# Finding the pressure that gives ZnAg2SnS4 (I-42m) a chosen density

We look for the pressure that brings the density of ZnAg2SnS4 (I-42m) to 5.04 g/cm³, allowing a tolerance of 0.02 g/cm³. The calculations use r2SCAN in VASP. Calculations are available only at 0, 1.5, 3, 4.5 and 6 GPa, so the answer has to be one of these settings.

The search opens with a run at 0 GPa, which gives 4.79 g/cm³. The value so far is too low. Since pressure raises the density, the next setting to try is 1.5 GPa, which gives 4.90 g/cm³. The linear estimate from the last two runs is about 3.4 GPa. The nearest setting we can use is 3 GPa, giving 5.00 g/cm³. Moving in the same direction again, to 4.5 GPa, gives 5.10 g/cm³. Neither 3 GPa nor 4.5 GPa gives a result within the tolerance, although 5.04 g/cm³ lies between their results and the two are adjacent settings. The best we can report is 3 GPa, with 5.00 g/cm³. A linear estimate places the target near 3.6 GPa.

The following table summarises each run in turn, from first to last.

| pressure (GPa) | density (g/cm³) |
|---|---|
| 0 | 4.79 |
| 1.5 | 4.90 |
| 3 | 5.00 |
| 4.5 | 5.10 |